This search asks which pressure gives PtTeSe (P3m1) a lattice parameter c of 4.7901 Å, within 0.0060 Å. The calculations are done with PBE+D3(BJ) in VASP. Runs can be done at 0, 1, 2 and 3 GPa, but not at any setting in between or beyond.

At 1 GPa, the first result is 4.8595 Å. The value we have is too high, and we know that pressure usually shortens the lattice parameters. That points us to 3 GPa. This run gives 4.7862 Å. This lies within the tolerance, and we stop here after two runs.